The question is at which share of La replaced by Y the band gap of La2GeI2 (C2/m) reaches 1.167 eV, within 0.008 eV. Calculations with PBEsol0 in VASP answer it. The crystal structures had been relaxed beforehand with a different method, PBE+D3(BJ). Calculations are available only at 0, 25, 50, 75 and 100 %.

The search starts at 50 %. The result is 1.209 eV. This is too high. With one run, the right direction is unknown. The second run uses 75 %. Its result is 1.197 eV.

The last step went the right way but not far enough. The next run is at 100 %, further on. It gives 1.165 eV. This value is close enough to 1.167 eV. The search ends after three runs.